To find the strain along [001] under uniaxial stress at which WBi2O6 (Aea2) has a density of 9.34 g/cm³, within 0.01 g/cm³, a series of PBEsol calculations was run in Quantum ESPRESSO 7.5. Only the settings -1.6, -0.8, 0, +0.8 and +1.6 % were available for the runs.

A first calculation at 0 % returns 9.39 g/cm³. At this point the result is too high. It is known that stretching a crystal usually lowers its density. This points the search toward +0.8 %, where the value is 9.34 g/cm³. The result lies within the tolerance, and the search is complete after two runs.